Which biaxial strain in the (001) plane brings the maximum zone-centre phonon frequency without LO shift of Sn (I4_1/amd) to 108.54 cm⁻¹ within 1.00 cm⁻¹? Runs with PET-MAD-S 1.6 in UPET answer this. The available settings are -2, -1, 0, +1 and +2 %. No other settings can be run.

Starting at 0 % yields 115.60 cm⁻¹.

This is too high. One run does not show which way to go, so we try +1 %. It gives 108.76 cm⁻¹. The result meets the tolerance. We stop here.